For TiMoN (I4_1md), the task is to tune the strain along [100] under uniaxial stress until the transverse strain is -0.78 % to within 0.08 %. The calculations were done with PET-MAD-S 1.6 in UPET. We can only run at -2.4, -1.2, +1.2 and +2.4 %, which means the closest match among those is the best we can report.

At -2.4 %, the first calculation comes out at 0.84 %. The value so far is too high. Since a crystal that is stretched in one direction usually shrinks across it, the next setting to try is -1.2 %, which gave 0.41 %. From the last two runs, a linear estimate gives about +2.1 %. The next run is at +2.4 %, the closest setting available, and it gives -0.80 %. So the answer is +2.4 %, where the value comes out at -0.80 % (-0.78 % wanted), after three runs.